Locating the thickness of a film with (001) faces at which SiO2 (rutile) attains a given ionisation energy

The thickness of a film with (001) faces at which the ionisation energy of SiO2 (rutile) attains 6.76 eV, within 0.02 eV, was located by means of PBE calculations in GPAW 26.7.0. The geometries were taken from earlier relaxations performed with PBEsol. Runs are available at 5.4, 6.7, 8.1 and 9.4 Å and at no other settings.

We began at 9.4 Å, which yielded 6.68 eV.

An extreme setting was used for the first run, and its value fell short of the target. The remaining candidates therefore all lay to one side of it. Moving to 8.1 Å gave 6.76 eV. The result is within the tolerance, and no further runs were needed. In total the search took two runs.